Calculations with PBE in VASP were used to find the pressure giving Li2S (antifluorite) a Grüneisen parameter of 0.97, within 0.02. No runs were possible between or beyond the listed settings, which were 0, 5, 10, 15 and 20 GPa.

A first run at 10 GPa gave 1.04. The value was too high. With only one run, the direction was unknown, so a second run followed at 0 GPa, giving 1.28.

A linear estimate from the last two runs put the target at about 12.9 GPa. The run was made at 15 GPa, the nearest available, and gave 0.97. This was within the tolerance, and the search ended after three runs.